The share of Mg replaced by Sn required for a prescribed lattice parameter a in Mg3ZnO4 (Cmmm)

This search targets a lattice parameter a of 6.408 Å (within 0.060 Å) for Mg3ZnO4 (Cmmm) by varying the share of Mg replaced by Sn. All runs use PBEsol in GPAW 26.7.0. Calculations were feasible at 0, 33.3, 66.7 and 100 % and at no other setting.

I begin at 0 %, where I find 5.975 Å.

My first result, obtained at one limit of the settings, was below the target. With only one direction left to explore, I ran 33.3 % next and obtained 6.399 Å. The result agrees with 6.408 Å within the tolerance, which concluded the search. In total I made two runs.